Finding the pressure that gives Ba2TaSbO6 (Fm-3m) a target volume per atom

We run VASP with LDA at several values of the pressure until the volume per atom of Ba2TaSbO6 (Fm-3m) lies within 0.1 Å³ of 15.0 Å³. We restrict the calculations to the settings 0, 2.5, 5 and 10 GPa, since the setup admits no others.

We start at 10 GPa and obtain 14.1 Å³. The current value is too low. Since pressure lowers the volume per atom, the search moves to 2.5 GPa, which gives 14.7 Å³. The last two runs define a line that meets the target at roughly −1.3 GPa. We take the nearest setting, 0 GPa, and get 14.9 Å³. With this result inside the tolerance around the target of 15.0 Å³, the search concludes after three runs.